At which share of Ta replaced by V does the mean nearest-neighbour distance of Ta2O5 (C2/c) come to 1.77 Å, within 0.01 Å? We answer this with CHGNet 0.3.0 calculations in the chgnet package. Calculations are available only at 0, 25, 50, 75 and 100 %.

The calculation at 50 %, the starting point, gives 1.83 Å. This is above the target, and a single run does not show which way to move, so a second run is made at 25 %. It gives 1.87 Å.

The direction of the last step was wrong. The run at 100 %, on the opposite side, yields 1.73 Å. A straight line through the two most recent points meets the target near 79 %. The run at 75 %, the nearest possible setting, yields 1.77 Å. This value falls within the tolerance, and no further runs are needed.